Finding the biaxial strain in the (11-20) plane that gives Ta4CN (P312) a set volume per atom

Using PBEsol in VASP 6.6.1, we searched for the biaxial strain in the (11-20) plane giving a volume per atom of 13.352 Å³ for Ta4CN (P312), to within 0.020 Å³. Runs were possible only at -1.6, -0.8, 0, +0.8 and +1.6 %.

The first run, at -1.6 %, gave 13.107 Å³.

Because stretching a crystal usually gives it more volume, and the value so far was too low, we moved to 0 %. It gave 13.355 Å³.

This was within the tolerance, and the search ended after two runs.